Among 9 crystals that contain molybdenum, we look for a formation energy of -1.02 eV/atom, within 0.02 eV/atom. The formation energy of each candidate is calculated in turn, with rev-vdW-DF2 in VASP. Here are the candidates together with their known mean atomic mass.

```
candidate     structure  mean atomic mass (u)
TiMoTe4          Pmn2_1                 109.0
PtMo3Te3Se4S         Pm                 101.1
Mo4TeS7             R3m                  61.3
Mo2Te3S           P-3m1                 101.1
VWMo2S8            Pmm2                  56.9
TiMo3Te3S5         P3m1                  73.2
TiWMo2Se8          Pmm2                  87.9
ReW2MoSe8          Pmm2                 106.8
PdMoSe4            P2/m                  86.4
```

Earlier results for crystals that contain molybdenum show that those with a higher mean atomic mass mostly have a higher formation energy. We use this to guide the choice.

The search starts at PtMo3Te3Se4S, and the formation energy we obtain is -0.42 eV/atom. Since we are above the target, we move to a lower mean atomic mass. The candidate is VWMo2S8 (56.9 u), and it gives -1.02 eV/atom. That is within the tolerance, so this crystal is the one we wanted.